Runs with PBEsol in VASP determine at which strain along [001] under uniaxial stress the uniaxial stress of Ti2Ta2AlRu5 (Amm2) comes to 5.231 GPa, within 0.600 GPa. No settings other than -2, -1, +1 and +2 % are available for runs.

Starting at +1 % gives 2.837 GPa. The value so far is too low. Since more stretching needs more tensile stress, the next run uses +2 %, which gives 5.588 GPa.

The result is within the tolerance, and the search stops. Interpolation between the runs puts exactly 5.231 GPa at about +1.87 %.